# Finding the pressure that gives MgAlNi6C2 (P4/mmm) the wanted mean nearest-neighbour distance

Using AM05 in VASP, we look for the pressure at which MgAlNi6C2 (P4/mmm) reaches a mean nearest-neighbour distance of 2.011 Å, allowing 0.003 Å either way. The available settings are 0, 5, 10 and 15 GPa, and no others can be run.

Our first run is at 0 GPa, with a result of 2.017 Å.

Running 5 GPa next gives 2.002 Å. The choice of side comes from the fact that pressure usually brings the atoms closer together, and the value before it was too high. This search finishes without a setting inside the tolerance. The closest result is 2.017 Å, from 0 GPa. The target of 2.011 Å falls between the results of the neighbouring settings 0 GPa and 5 GPa, and a straight-line estimate places it near 2.0 GPa.